## A target transverse speed of sound among crystals that contain nitrogen

We want to find, among 12 crystals that contain nitrogen, a crystal whose transverse speed of sound is 4.07 km/s, allowing 0.05 km/s. The transverse speed of sound is calculated for one candidate after another with PET-OMat-S in UPET 0.3.1.

The mean atomic mass is already known for each candidate, as listed below.

| candidate | structure | mean atomic mass (u) |
|---|---|---|
| ZrHf4N5 | I4/mmm | 88 |
| ZrCrCN | P4/mmm | 42 |
| Al2GaAsN2 | Imm2 | 38 |
| Al3Ga3As2PN3 | P31m | 43 |
| RuW3N4 | P3m1 | 89 |
| Nb4CrN5 | C2/m | 49 |
| Ta2Mo4CN5 | P3m1 | 69 |
| ZrHf2CN2 | P3m1 | 81 |
| Zr2HfW3N6 | P-6 | 83 |
| YSc3GaN5 | R3m | 36 |
| Nb3CN2 | Amm2 | 53 |
| Sc4GaN5 | I4/m | 32 |

We are guided by earlier results for crystals that contain nitrogen, in which those with a higher mean atomic mass mostly show a lower transverse speed of sound.

Our first choice is YSc3GaN5. The result is 4.18 km/s.

Since the value is too high, we pick a candidate with a higher mean atomic mass. That is Al2GaAsN2, at 38 u, which yields 4.05 km/s.

This is the crystal we were looking for, and the search ends here.